### ZnO (wurtzite): the biaxial strain in the (0001) plane needed for a wanted lattice thermal conductivity at 300 K

Using PBEsol in Quantum ESPRESSO 7.5, I look for the biaxial strain in the (0001) plane at which ZnO (wurtzite) reaches a lattice thermal conductivity at 300 K of 46.9 W/(m K), within 0.1 W/(m K). I can run calculations only at the following settings: -2.4, -1.6, -0.8 and 0 %.

The first run, at 0 %, gives 47.1 W/(m K). My first run used the setting at one end of the range, and its result came out too high. That leaves only settings on one side, so I ran -1.6 % next, which gives 46.1 W/(m K). Runs at -1.6 % and 0 % enclose the target, so I go to -0.8 %. It gives 46.9 W/(m K). This result lies within the tolerance of the target, and I stop after three runs.

All runs from this brief appear below in the order in which they were made.

```
strain (%)  lattice thermal conductivity at 300 K (W/(m K))
0                                                      47.1
-1.6                                                   46.1
-0.8                                                   46.9
```